The question considered here is which of 11 crystals of three elements has a basal-plane Drude plasma energy of 8.29 eV, within 0.20 eV. The basal-plane Drude plasma energy is calculated for one candidate at a time with r2SCAN in the unnamed plane-wave code. Previous calculations have established the Fermi velocity of all candidates. The values are collected in the table that follows.

```
candidate         mean Fermi velocity (×10⁵ m/s)
NbSiC2 (R3m)                               3.433
TaWN (P3m1)                                6.297
HfTaCu2 (P-6m2)                            3.050
Ta2PtW (P4/mmm)                            4.052
Ag2AuSn (P-6m2)                           12.090
LaAlSi (P-6m2)                             4.380
ZrTaGe2 (P4/mmm)                           4.896
WMoB (P3m1)                                6.107
La2CdCu (P4/mmm)                           3.634
CuAuSn2 (P-3m1)                           11.833
YZrN2 (R-3m)                               8.392
```

The selection is guided by a trend found earlier for crystals of three elements: those with a higher Fermi velocity tend to have a higher basal-plane Drude plasma energy.

For LaAlSi, the first candidate, the calculation yields 2.44 eV.

A higher Fermi velocity is called for, as the last value was too low. For CuAuSn2, with a Fermi velocity of 11.833 ×10⁵ m/s, the calculation gives 8.28 eV.

The search thus ends with this crystal, whose value matches the target of 8.29 eV within the tolerance.